This search goes through 13 crystals of three elements to find a band gap of 1.054 eV within 0.200 eV. The calculations use HSE06+D3(BJ) in VASP 6.6.1, one candidate at a time. The geometries used here come from an earlier relaxation with LDA.

Below, each candidate is listed with its known mean atomic mass.

```
candidate,structure,mean atomic mass (u)
Li2CuAs,Heusler,38
Mg2TeS,P3m1,52
Ca2TeS,P-6m2,60
Cd4Te3Se,P-43m,114
Zn2TeS,P3m1,73
Si2GeN4,Pm,26
NaLi2As,Heusler,28
Li2AuAs,Heusler,71
Mg4Te3Se,P-43m,70
SrAgAs,P6_3/mmc,90
InAlN2,Cm,42
MgSiN2,Pna2_1,20
InAlSb2,P-4m2,96
```

Among crystals of three elements, a higher mean atomic mass mostly goes with a smaller band gap. This is known from earlier results. We use it to choose the next candidate.

Starting with Mg2TeS, the result is 2.459 eV.

Too high a result calls for a higher mean atomic mass. The candidate Zn2TeS, at 73 u, gives 1.338 eV.

This result is too high, so the next candidate should have a higher mean atomic mass. It is SrAgAs, with a mean atomic mass of 90 u, and gives 0.670 eV.

The search ended without a match after three runs. Based on the results so far and the search rule, the sought crystal should have a mean atomic mass between 73 u and 90 u. None of the untried candidates falls in this range. The closest result was that of Zn2TeS, with 1.338 eV.